At which share of Ge replaced by C does the mean nearest-neighbour distance of Si5Ge6Pb (Cm) come to 2.381 Å, within 0.030 Å? I settle this with LDA calculations in CP2K. I can run the calculations only at the following settings: 0, 33.3, 50, 83.3 and 100 %.

The first run, at 50 %, gives 2.040 Å. This is too low. With only one run, I cannot tell which way to go, so I try 0 % next. It gives 2.388 Å. This is close enough to 2.381 Å, so no further run is needed.